Finding the biaxial strain in the (0001) plane that gives Si3Ge3N8 (P-6) the desired density

Calculations with PET-OMat-S in UPET 0.3.1 were used to determine at which biaxial strain in the (0001) plane the density of Si3Ge3N8 (P-6) comes to 4.23 g/cm³, within 0.01 g/cm³. Runs are available at -3, -2, -1 and 0 % and at no other settings, which means the setting in question can only be one of these.

The initial run is made at −1 % and gives 4.30 g/cm³.

It is known that stretching a crystal usually lowers its density. With the current value too high, this pointed the search toward 0 %, and the run there gave 4.23 g/cm³.

Since the value is within the tolerance, the search ends at this run, having used two runs in total.